## Which biaxial strain in the (001) plane gives AlPO4 (I-4) the wanted maximum zone-centre phonon frequency without LO shift

The maximum zone-centre phonon frequency without LO shift of AlPO4 (I-4) depends on the biaxial strain in the (001) plane. Which biaxial strain in the (001) plane gives 1111.29 cm⁻¹, within 0.90 cm⁻¹? r2SCAN calculations in the unnamed code are used to find out. Runs are available only at -2, -1, 0, +1 and +2 %.

Run 1 at -2 % gives 1108.22 cm⁻¹. The first run used the setting at the end of the range, and its value was too low. Only settings on one side remain. The next run uses 0 % and gives 1116.72 cm⁻¹.

A straight line through the two latest runs meets the target at about -1.3 %. At -1 %, the nearest setting, the run gives 1111.69 cm⁻¹. This is within the tolerance. The search ends.